**Finding the strain along [001] under uniaxial stress that gives TiPtIr2Si4 (Pm) the wanted transverse strain**

At what strain along [001] under uniaxial stress does the transverse strain of TiPtIr2Si4 (Pm) come to -0.85 % (within 0.10 %)? To find out, we ran PET-MAD-S 1.6 calculations in UPET. Runs can only be done at the following settings: -3, -1.5, +1.5 and +3 %.

Our first run is at -1.5 %, with a result of 0.56 %. Given that a crystal that is stretched in one direction usually shrinks across it, and with the last value too high, the search moves on to +3 %. That run gives -1.14 %. Since the target falls between -1.5 % and +3 %, the next run is at +1.5 %, in between. The result is -0.59 %. This search finishes without a setting inside the tolerance. The closest result is -0.59 %, from +1.5 %. The target of -0.85 % falls between the results of the neighbouring settings +1.5 % and +3 %, and a straight-line estimate places it near +2.2 %.